Question: which of 12 films with (100) faces has a work function of 3.80 eV, within 0.03 eV? The work function is calculated with PBE in GPAW, one candidate at a time. The mean nearest-neighbour distance of each candidate is known from earlier calculations. The table lists them.

| candidate | crystal structure | film | mean nearest-neighbour distance (Å) |
|---|---|---|---|
| Al4CuPt(100) | I422 | 9.2 Å | 2.5197 |
| Ti2Si3Ge(100) | C2 | 8.5 Å | 2.5574 |
| Zr3Ga2(100) | P4/mbm | 3.7 Å | 2.8162 |
| CeAl2Ga2(100) | I4/mmm | 4.2 Å | 2.7361 |
| LiCoAs(100) | P4/nmm | 3.8 Å | 2.3635 |
| LuZrSb(100) | I4/mmm | 4.3 Å | 3.0307 |
| SnSb(100) | – | 12 Å, Sb at the surface | 2.9603 |
| Ni2Cu5(100) | C2/m | 11.9 Å | 2.4827 |
| CoGe(100) | C2/m | 11.6 Å | 2.3731 |
| YSi(100) | Cmcm | 8.6 Å | 2.6976 |
| KMnP(100) | P4/nmm | 5.7 Å | 2.5855 |
| TiTaSi2(100) | – | 7 Å, Ta at the surface | 2.6438 |

For films with (100) faces, earlier results indicate that the work function is mostly smaller where the mean nearest-neighbour distance is larger. The search uses this to decide which candidate to try.

Starting with Ni2Cu5(100) gives a work function of 4.56 eV. Too high. Next is a crystal with a larger mean nearest-neighbour distance, Zr3Ga2(100) at 2.8162 Å. Result: 3.79 eV. That matches 3.80 eV. Search done after two runs.